# Determination of the pressure at which BiSbTe2Se (R3m) attains a target lattice parameter c

Target: a lattice parameter c of 28.72 Å (tolerance 0.06 Å) for BiSbTe2Se (R3m), adjusted through the pressure. Method: PBE+D3(BJ), VASP. Calculations are available only at 0, 1.5, 3 and 6 GPa.

The search starts at 0 GPa, with a result of 29.51 Å. Because pressure usually shortens the lattice parameters and the present value is too high, setting 1.5 GPa was taken next. It gave 29.03 Å. From a straight line through the previous two runs, the target is expected at about 2.5 GPa. The next run was therefore made at 3 GPa and gives 28.73 Å. With this result inside the tolerance, the search is complete. It required three runs.